**Search among crystals of space group R3m for a given maximum zone-centre phonon frequency without LO shift**

Task: find, among 15 crystals of space group R3m, a crystal whose maximum zone-centre phonon frequency without LO shift is 619.70 cm⁻¹ (tolerance 10.00 cm⁻¹). Method: PET-MAD-S 1.6, program: UPET 0.3.1, one candidate per run. For each candidate, the mean atomic mass is already available:

| candidate | mean atomic mass (u) |
|---|---|
| InAlSb2 | 96 |
| Hg5Te2Se2S | 145 |
| In5SbAs3P | 95 |
| Al2In3Sb4P | 92 |
| Al2GaIn2Sb5 | 96 |
| BePbAs2 | 92 |
| HfMoSiN | 79 |
| AlInSbAs | 85 |
| HfWMoC2 | 96 |
| NaNbO3 | 33 |
| HfMoSiC | 79 |
| AlInBiP | 95 |
| TiSiC2 | 25 |
| ZnPbSeS | 96 |
| Al5SbAs3P | 51 |

In earlier results for crystals of space group R3m, the mean atomic mass and the maximum zone-centre phonon frequency without LO shift mostly move in opposite directions: a higher mean atomic mass, a lower maximum zone-centre phonon frequency without LO shift. This trend guides the search among the candidates.

We start with Al2In3Sb4P. The result is 352.46 cm⁻¹.

The last result is too low, so the next candidate has a lower mean atomic mass: Al5SbAs3P, with 51 u. It gives 433.95 cm⁻¹.

Too low, so a lower mean atomic mass is chosen: TiSiC2, at 25 u. Result: 781.26 cm⁻¹.

The linear estimate from the last two results is a mean atomic mass of about 37 u. The closest remaining candidate is NaNbO3, at 33 u, which gives 615.12 cm⁻¹.

This is the crystal that was looked for. The search took four runs.